Which of the crystals of space group R3 has the wanted formation energy

The target is a formation energy of −0.5675 eV/atom, within 0.0900 eV/atom, among 15 crystals of space group R3. Each candidate's formation energy is calculated in turn with PBEsol in VASP.

For each candidate, the volume per atom is known from previous calculations:

| candidate | volume per atom (Å³) |
|---|---|
| Ru4Si3Ge | 13.2 |
| Li2V2Te3O3 | 17.6 |
| TiAl2BiO6 | 10.3 |
| YAlGa2O6 | 10.4 |
| TiRu2BiO6 | 11.5 |
| VAl6GaO12 | 8.9 |
| Ti3VO6 | 10.1 |
| MnBiO3 | 11.9 |
| ZnCd5Se4S2 | 26.0 |
| TaNbMoP3 | 15.0 |
| GaIn3O6 | 11.9 |
| SrSiSb | 29.2 |
| NaLiZrMoO6 | 11.6 |
| Al2SiSnO6 | 9.9 |
| LiZr2BiO6 | 13.1 |

In earlier results for crystals of space group R3, the formation energy was mostly higher where the volume per atom was larger. I took this as the guide for the search. First candidate: MnBiO3, giving −1.4902 eV/atom. That is too low, so the next candidate has a larger volume per atom: Li2V2Te3O3, at 17.6 Å³. It gives −1.2681 eV/atom. The result is below the target, so I took ZnCd5Se4S2, with a larger volume per atom of 26.0 Å³. It gives −0.5951 eV/atom. So this crystal is the one that was wanted, and no further candidates need to be checked.